**Selecting one of the crystals of four elements by its effective electron mass**

Target: an effective electron mass of 0.17 mₑ, within 0.04 mₑ, among 13 crystals of four elements. Method: PBE in GPAW, one candidate per run. The following values of band gap come from earlier calculations on the candidates.

```
candidate    structure  band gap (eV)
Al8GaInAs10         Cm           1.20
Ti4Ni3PtSi4      P-43m           0.43
Ba2TiPbO6        Fm-3m           1.37
Sr2HfSnO6        Fm-3m           3.82
Mg3Si2SnN6        P31m           0.42
MgZn2HgS4         P3m1           0.97
Pb4TeSe2S           Pm           1.05
ZnSnTeSe           R3m           0.38
Sc2TaNbO8         Cmmm           2.23
RbKPd3Te4         Fdd2           0.44
Ca2ScVO6          I4/m           1.57
CsTlAs2F12         P-1           4.77
LaY2ScO6            R3           4.33
```

Among crystals of four elements, a larger band gap has mostly gone together with a larger effective electron mass in earlier results. The search uses this as a guide.

We start with Sc2TaNbO8. Its effective electron mass comes out as 0.95 mₑ. Since the value is too high, the next crystal should have a smaller band gap. The choice is ZnSnTeSe, at 0.38 eV, and it yields 0.11 mₑ. A linear estimate from the last two results places the target near a band gap of 0.51 eV. The closest remaining candidate is RbKPd3Te4, with 0.44 eV, which yields 0.51 mₑ. The value is too high, so the search turns to a smaller band gap: Mg3Si2SnN6, at 0.42 eV, gives 0.21 mₑ. The result matches the target of 0.17 mₑ within the tolerance, and this crystal is the one sought. The search ends after four runs.